Finding the biaxial strain in the (0001) plane at which LiIO3 (P6_3) reaches a target minimum direct gap

The task is to find the biaxial strain in the (0001) plane at which LiIO3 (P6_3) has a minimum direct gap of 2.705 eV, to within 0.006 eV. Calculations with PW91, performed in SIESTA, provide the answer. Each run must use one of the following settings: -2, -1, 0, +1 and +2 %.

Starting at 0 %, the value comes out as 2.740 eV. The value is above the target, and one run alone does not indicate the direction of change. A second run at −2 % gives 2.680 eV.

From the last two runs, a linear estimate gives about −1.2 %. The next run is made at −1 %, the setting closest to it, with the result 2.704 eV. The search ends here after three runs: −1 % gives 2.704 eV, which meets the target.

A complete list of the runs, given in the order in which they were performed, appears in the table below.

```
strain (%)  minimum direct gap (eV)
0                             2.740
−2                            2.680
−1                            2.704
```